Goal: find, among 11 point defects in crystals that contain tin, a crystal with a substitution energy of 0.609 eV, within 0.030 eV. We run PBE in VASP 6.6.1 on one candidate at a time.

Let's start from what we have: the change in volume per atom of every candidate, known from earlier calculations.

| candidate | crystal structure | defect | change in volume (%) |
|---|---|---|---|
| HfCdAu2Sn2 | R3m | P-doped, cell of 24 atoms | 0.11 |
| Sn2SeS3 | Ima2 | Bi-doped, cell of 24 atoms | 1.90 |
| Si4GeSn3 | P-43m | Bi-doped, cell of 32 atoms | 2.74 |
| Si4GeSnC4 | P3m1 | P-doped, cell of 30 atoms | 4.19 |
| HfSn3S8 | R-3m | Bi-doped, cell of 24 atoms | 2.20 |
| Ge2SnTeSe2 | P3m1 | Ga-doped, cell of 24 atoms | −2.10 |
| Cu2ZnSnS4 | I-4 | Ga-doped, cell of 32 atoms | −1.72 |
| MgCu4Sn | F-43m | Bi-doped, cell of 24 atoms | 1.71 |
| TiSnS4 | Imma | Bi-doped, cell of 36 atoms | 2.05 |
| Sn2TeS3 | Ima2 | Sb-doped, cell of 24 atoms | 0.05 |
| CdSnS3 | R-3 | Bi-doped, cell of 30 atoms | 2.57 |

In point defects in crystals that contain tin, the trend from earlier results is that the substitution energy is mostly higher where the change in volume per atom is larger. We'll let that guide the choice.

The first candidate is Bi-doped Si4GeSn3, which gives 1.086 eV. The value being too high, the search turns to P-doped HfCdAu2Sn2, which has a smaller change in volume per atom (0.11 %). Its calculated value is 0.394 eV. Since the result is below the target, we pick Bi-doped MgCu4Sn with its larger change in volume per atom of 1.71 %. That gives 0.590 eV. So the search stops here: this crystal is the one, found after three runs.